Goal: find which of 11 crystals of space group Cm that contain tellurium has a longitudinal speed of sound of 3.46 km/s, within 0.03 km/s. We calculate the longitudinal speed of sound one candidate at a time with PET-OMAD-S in UPET. The table below gives the mean nearest-neighbour distance of each candidate, taken from earlier calculations.

| candidate | mean nearest-neighbour distance (Å) |
|---|---|
| Cd2TeSe | 2.692 |
| Mg3CdTe4 | 2.788 |
| Hf2Sn2TeS7 | 2.558 |
| Cu2HgSiTeSeS2 | 2.313 |
| Mg2ZnPbTe4 | 2.738 |
| ZnCd3TeSe2S | 2.493 |
| Cu2HgGeTeSeS2 | 2.368 |
| Mg4Te2SeS | 2.564 |
| Zn2Cd2TeSe3 | 2.533 |
| Zn5CdTe2Se3S | 2.452 |
| Mg5TeSeS3 | 2.569 |

Earlier work on crystals of space group Cm that contain tellurium suggests a rule of thumb: where the mean nearest-neighbour distance is larger, the longitudinal speed of sound is mostly lower. We follow it here.

Starting with Zn5CdTe2Se3S: 4.03 km/s.

Too high, so we chose Hf2Sn2TeS7, with a larger mean nearest-neighbour distance of 2.558 Å. It gives 3.51 km/s.

Drawing a straight line through the two latest points suggests a mean nearest-neighbour distance near 2.568 Å. So next is Mg5TeSeS3 (2.569 Å): 5.81 km/s.

The result for Mg5TeSeS3 goes against the guide, so there is more at play than mean nearest-neighbour distance. We keep going. Since the value exceeds the target, the next candidate is Mg3CdTe4, whose mean nearest-neighbour distance is larger at 2.788 Å. Its result is 3.48 km/s.

That settles it: this is the crystal we were looking for.